The search covers 11 crystals of four elements for a band gap of 2.51 eV, within 0.20 eV. Each candidate is run separately with HSE06 in VASP 6.6.1. Before these calculations, the crystal structures had been relaxed with PBEsol.

The table gives the known mean atomic mass for every candidate.

```
candidate           mean atomic mass (u)
NaAl2AgTe4 (I-4)                      87
ScAl2BN4 (Pm)                         21
ScCuSi2O6 (C2/c)                      26
Ca2TiMnO6 (Fm-3m)                     28
Cs2CuBiF6 (Fm-3m)                     65
TiSiN2O (Cc)                          24
Ge2BiSb3Te8 (Pm)                     124
YSc2InN4 (Pmm2)                       44
PbSbClO2 (Cmcm)                       79
NbPb2SbTe6 (P-3m1)                   139
Sr3TiMoO8 (R3m)                       41
```

The choice is guided by earlier results for crystals of four elements: a higher mean atomic mass has mostly come with a smaller band gap.

First up is Ca2TiMnO6, at 2.75 eV. This is too high. The next candidate should have a higher mean atomic mass. Sr3TiMoO8, at 41 u, gives 4.07 eV. Against the rule of thumb, Sr3TiMoO8 lands further from the target. The mean atomic mass alone does not decide the result, and the search continues. To come down, the next choice is NaAl2AgTe4, whose mean atomic mass of 87 u is higher. It gives 2.39 eV. This crystal fits the target, so the search stops here.